Finding the right biaxial strain in the (11-20) plane for the volume per atom of SiO2 (P6_422)

The goal is to find the biaxial strain in the (11-20) plane at which the volume per atom of SiO2 (P6_422) comes to 12.90 Å³, give or take 0.03 Å³. The tool for this is Vashishta, run in LAMMPS. Runs were possible at a fixed set of values, namely -3.6, -2.4, -1.2 and 0 %.

We start at 0 %. The result is 13.34 Å³. The value stands too high at this point. Because stretching a crystal usually gives it more volume, the right move is clear. The search goes to −1.2 %. There it finds 13.12 Å³.

Following a straight line through the last two points leads to about −2.4 %. The nearest setting on offer is −2.4 %, and it yields 12.92 Å³. This meets the target closely enough, and the search ends.